We sought the crystal among 9 films with (110) faces whose electron affinity is 4.36 eV, within 0.04 eV. The electron affinity was calculated for one candidate at a time with revPBE in SIESTA 5.4.2. The mean nearest-neighbour distance of each candidate is known from earlier calculations and is listed below.

| candidate | crystal structure | film | mean nearest-neighbour distance (Å) |
|---|---|---|---|
| BP(110) | zinc blende | 6.4 Å | 1.941 |
| GaAs(110) | – | 8 Å, As at the surface | 2.489 |
| CuInS2(110) | I-42d | 3.9 Å | 2.367 |
| CdBiS2Br(110) | C2/m | 7.8 Å | 2.631 |
| BeTe(110) | zinc blende | 5.9 Å | 2.437 |
| Ga2AsP(110) | – | 8 Å, P at the surface | 2.428 |
| Ga2AsN(110) | – | 8 Å, N at the surface | 2.137 |
| TiO2(110) | C2/m | 10.7 Å | 1.838 |
| Ga2SbAs(110) | – | 8 Å, Sb at the surface | 2.520 |

Earlier results for films with (110) faces show that those with a larger mean nearest-neighbour distance mostly have a smaller electron affinity. This trend guides the choice of candidates.

For the first candidate, CdBiS2Br(110), the electron affinity came out as 4.06 eV.

The value was too low. The next candidate, BeTe(110), has a smaller mean nearest-neighbour distance of 2.437 Å, and it gave 4.34 eV.

It is therefore the crystal that was looked for. The search required two runs.